Search over biaxial strain in the (0001) plane for a set mean nearest-neighbour distance of CaLiGa (P-6m2)

The question is which biaxial strain in the (0001) plane brings the mean nearest-neighbour distance of CaLiGa (P-6m2) to 2.9182 Å, within 0.0030 Å. Calculations with r2SCAN in the unnamed plane-wave code answer it. The set of possible settings is limited to -2.4, -1.6, -0.8 and 0 %.

At 0 %, the first result is 2.9269 Å.

The value so far is too high. It is known that stretching a crystal usually moves its atoms apart. This points to -0.8 %. The run there gave 2.9127 Å. No available setting hits 2.9182 Å within the tolerance. The target lies between the results for -0.8 % and 0 %. The closest is -0.8 %, with 2.9127 Å. Interpolating linearly between -0.8 % and 0 % gives about -0.49 %.